The minimum optical phonon frequency of crystals of space group C2: a search for a target value

Here we search among crystals. There are 12 crystals of space group C2 to choose from. We want a minimum optical phonon frequency of 24.8 cm⁻¹ (within 3.0 cm⁻¹). Each calculation uses MACE 0.3.16 with MACE-MPA-0 and covers one candidate. Earlier calculations give the bulk modulus of each candidate. They are listed below.

<table>
<tr><th>candidate</th><th>bulk modulus (GPa)</th></tr>
<tr><td>ZnCu2SiSe2S2</td><td>68</td></tr>
<tr><td>Ti2Ta3NbC6</td><td>328</td></tr>
<tr><td>Ge3Pb2C5</td><td>181</td></tr>
<tr><td>TaNb3N4</td><td>352</td></tr>
<tr><td>Mg2SiSnP4</td><td>77</td></tr>
<tr><td>FeCuP2O7</td><td>89</td></tr>
<tr><td>Al8Sb4As3P</td><td>63</td></tr>
<tr><td>WSi3O8</td><td>14</td></tr>
<tr><td>Hf3Si3N8</td><td>167</td></tr>
<tr><td>SrAg4PbO4</td><td>35</td></tr>
<tr><td>Y2TaNbO8</td><td>141</td></tr>
<tr><td>ZnAl2P2I2</td><td>20</td></tr>
</table>

We can use a trend seen in crystals of space group C2. Those with a higher bulk modulus mostly have a higher minimum optical phonon frequency.

We begin with Ti2Ta3NbC6. Its calculated minimum optical phonon frequency is 116.0 cm⁻¹. Too high, so the next pick has a lower bulk modulus. That is ZnAl2P2I2, at 20 GPa, and it comes out at 44.5 cm⁻¹. Since the value exceeds the target, the next candidate should have a lower bulk modulus. This is WSi3O8, at 14 GPa, which yields 23.8 cm⁻¹. So this is the crystal that matches the target of 24.8 cm⁻¹. The search ends.